Candidates from crystals of space group P2_1 with a prescribed formation energy

The aim of this search is to identify, among 17 crystals of space group P2_1, one whose formation energy equals −2.961 eV/atom to within 0.100 eV/atom. Each candidate was calculated individually with MACE at the MACE-MPA-0 level.

For reference, the values of mean nearest-neighbour distance obtained in earlier calculations are summarised below for all candidates.

\begin{tabular}{lr}
\hline
candidate & mean nearest-neighbour distance (Å) \\
\hline
FePtSiGe & 2.3544 \\
ScTaO4 & 2.0344 \\
CoNiSiGe & 2.3698 \\
CoPdSiGe & 2.3350 \\
Hf2TeSO2 & 2.2850 \\
PdPtSiGe & 2.4837 \\
CrFeSiGe & 2.3265 \\
TiNbO4 & 2.0365 \\
YTaO4 & 2.0443 \\
ZrNbO4 & 2.0888 \\
HfNbNO3 & 2.0259 \\
CrFeSi2 & 2.2923 \\
MnMoGe2 & 2.4910 \\
Fe2SiGe & 2.3161 \\
HfTiO4 & 1.9983 \\
IrRuSi2 & 2.4646 \\
Pd2TeSe3 & 2.5712 \\
\hline
\end{tabular}

Previous results for crystals of space group P2_1 show a general tendency for the formation energy to be higher when the mean nearest-neighbour distance is larger, and candidates were chosen with this in mind. The first calculation, for PdPtSiGe, yields a formation energy of −0.543 eV/atom. Being above the target, this result points to a smaller mean nearest-neighbour distance. ZrNbO4, with 2.0888 Å, was therefore calculated next and gives −3.026 eV/atom. This crystal is therefore the one sought, and the search ends here.